The task is to find, among 12 crystals that contain titanium, a crystal with a density of states near the Fermi level of 0.242 states/eV per atom, within 0.030 states/eV per atom. We calculate the density of states near the Fermi level for one candidate after another, with r2SCAN in the unnamed code.

The following table gives the mean nearest-neighbour distance for each candidate, as obtained in earlier calculations.

\begin{tabular}{lrr}
\hline
candidate & structure & mean nearest-neighbour distance (Å) \\
\hline
TiAg & P-3m1 & 2.824 \\
ZrTiN2 & P-6m2 & 2.192 \\
Ti3AlGe & Pm-3m & 2.518 \\
TiNb2Si2 & P4/mbm & 2.514 \\
Ti2Pt3Ir3B2 & P4mm & 2.184 \\
Ti2NiMo & Heusler & 2.652 \\
Ti2Ta3 & I4/mmm & 2.825 \\
Ti4CN3 & Pm-3m & 2.127 \\
TiBiO3 & R-3c & 2.094 \\
TiSi & rock salt & 2.544 \\
TiTaMo & P3m1 & 2.726 \\
Ti2AlN & R-3m & 2.269 \\
\hline
\end{tabular}

In earlier results for crystals that contain titanium, crystals whose mean nearest-neighbour distance is larger mostly have a density of states near the Fermi level that is higher. This gives us a reasonable order in which to try the candidates.

The first candidate is Ti2NiMo, and its density of states near the Fermi level comes out as 0.484 states/eV per atom. We are above the target, and a crystal with a smaller mean nearest-neighbour distance comes next: TiNb2Si2, at 2.514 Å. Its result is 0.247 states/eV per atom. This is close enough to the target, so we have found the crystal in question.